Which strain along [111] under uniaxial stress gives BP (zinc blende) the transverse strain we want

The question is at which strain along [111] under uniaxial stress the transverse strain of BP (zinc blende) reaches 0.046 %, within 0.010 %. I answered it with PBEsol calculations in GPAW. Any run would have to use one of -1, -0.5, +0.5 and +1 %.

The first run, at −1 %, gives 0.100 %.

Right now the value is too high. Since a crystal that is stretched in one direction usually shrinks across it, I moved to +0.5 %. The value there is −0.048 %.

A linear estimate through the last two runs points to about −0.45 %. −0.5 % is the nearest setting available, and it gives 0.049 %.

That result meets the target within the tolerance. No further runs are needed.